**Pressure needed for the target change in volume per atom of HfRhGe (P-62m)**

Goal: the pressure at which the change in volume per atom of HfRhGe (P-62m) reaches −2.88 %, within 0.10 %. Calculations with PBEsol in VASP 6.6.1 answer this. Only the settings 2, 4, 6 and 8 GPa are available for runs.

Starting at 4 GPa gives −1.92 %. The value is too high. With one run the direction is unknown, so we try 8 GPa, which gives −3.66 %. A straight line through the last two runs reaches the target at about 6.2 GPa. The nearest available setting, 6 GPa, gives −2.81 %. This is within tolerance of the target, so the search ends.

The table lists every run above in the order it was made.

| pressure (GPa) | change in volume (%) |
|---|---|
| 4 | −1.92 |
| 8 | −3.66 |
| 6 | −2.81 |